The aim is to find the biaxial strain in the (001) plane at which TiNiGe2 (Pmn2_1) attains a mean nearest-neighbour distance of 2.418 Å, to within 0.001 Å. Calculations with r2SCAN in VASP provide the answer. Only the settings -2.25, -1.5, -0.75 and 0 % enter the calculations, so the answer must come from among them.

Starting at 0 %, we find 2.439 Å. The current result is too high, and stretching a crystal usually moves its atoms apart. The next run therefore uses -1.5 % and yields 2.429 Å. Still short of the target after a step in the right direction, the search proceeds to -2.25 % and finds 2.418 Å. With this result inside the tolerance, the search concludes.